Sought is the one among 12 crystals that contain tellurium whose effective hole mass equals 0.37 mₑ within 0.04 mₑ. Each candidate is calculated in turn with optB88-vdW using CP2K 2026.2. Before these calculations, all structures had been relaxed with PBE+D3(BJ). Earlier calculations give the following values of band gap for the candidates.

| candidate | band gap (eV) |
|---|---|
| CdMoTeO6 (P-42_1m) | 3.05 |
| W2Te3Se (P-6m2) | 0.40 |
| WMoTe2Se2 (P3m1) | 0.66 |
| Hf3TeSe2S3 (P31m) | 0.40 |
| CdPbTe2 (R3m) | 0.64 |
| Bi2Sb2Te4SeS (Cm) | 0.34 |
| MoTeSe (Pm) | 0.72 |
| W2TeS3 (Imm2) | 0.37 |
| WMoTeSe3 (Pmn2_1) | 0.73 |
| W4Te3S5 (Cm) | 0.68 |
| In6TeSe4S (Cm) | 0.60 |
| W2TeSe3 (P2_1/m) | 0.71 |

Among crystals that contain tellurium, a larger band gap has mostly gone with a larger effective hole mass in earlier results, and the search uses this as a guide. The search begins with Hf3TeSe2S3, which gives 0.27 mₑ. For In6TeSe4S, chosen for its larger band gap of 0.60 eV after a result that was too low, the calculation gives 0.26 mₑ. For In6TeSe4S, the value moved the wrong way despite the band gap, which shows that the band gap does not decide everything. The search continues from here. The next candidate, WMoTeSe3, has a larger band gap (0.73 eV), as the last result was too low. It gives 1.01 mₑ. For CdPbTe2, chosen for its smaller band gap of 0.64 eV after a result that was too high, the calculation gives 0.35 mₑ. After four runs, CdPbTe2 gives 0.35 mₑ, which meets the target.